For TiCo6SiGe5 (P6mm), the question was at which strain along [0001] under uniaxial stress its maximum atomic spin moment would equal 0.223 μB, to within 0.006 μB. Runs with PBEsol in VASP 6.6.1 were made to answer it. Runs could be performed only at -0.75, 0, +0.75 and +1.5 %.

Starting at -0.75 %, the first result was 0.062 μB. At the outermost setting the value was too low. This left the settings on one side only, and of these 0 % was taken next. It gave 0.161 μB. A linear estimate from the last two runs put the target at about +0.47 %, so the next run was made at the nearest available setting, +0.75 %. It gave 0.211 μB. The last step had gone the right way but not far enough, so the next run was made further on, at +1.5 %. It gave 0.243 μB. Although the target of 0.223 μB fell between the results for the neighbouring settings +0.75 % and +1.5 %, both missed it by more than the tolerance. The best of them was +0.75 %, which gave 0.211 μB. A linear estimate put the target at about +1.03 %.